We determine the uniaxial strain along x at which the volume per atom of MoSi2 (I4/mmm) reaches 13.65 Å³ within 0.02 Å³, using PBEsol calculations in the unnamed code. Calculations are available only at the following settings: -3, -2.5, -2, -1.5, -1, -0.5, 0, +0.5, +1, +1.5, +2, +2.5 and +3 %.

The first setting, 0 %, yields 13.27 Å³.

It is known that stretching a crystal usually gives it more volume. As the value so far is too low, the search moves to +2.5 %, which gives 13.60 Å³.

The linear estimate is +2.88 %. The nearest setting, +3 %, is calculated next and gives 13.66 Å³.

This meets the target of 13.65 Å³ within tolerance, and the search stops.